Using HSE06 in PySCF, we look for the strain along [1-100] under uniaxial stress that brings the band gap of W2TeS3 (P3m1) to 1.02 eV, within 0.01 eV. The crystal structures were relaxed beforehand with PBE+D3(BJ), and these calculations start from those structures. What we have to work with is a fixed set of settings, namely -3.6, -2.4, -1.2 and 0 %.

We start at 0 %, which gives 0.90 eV. An extreme setting was tried first, and its value is too low. The search therefore moves to the remaining side, starting with −2.4 %, which yields 1.05 eV.

Now we know the target sits between −2.4 % and 0 %, so we try −1.2 %, which lies between them, and get 1.02 eV. So we have hit the target of 1.02 eV within the tolerance, and it took three runs in total.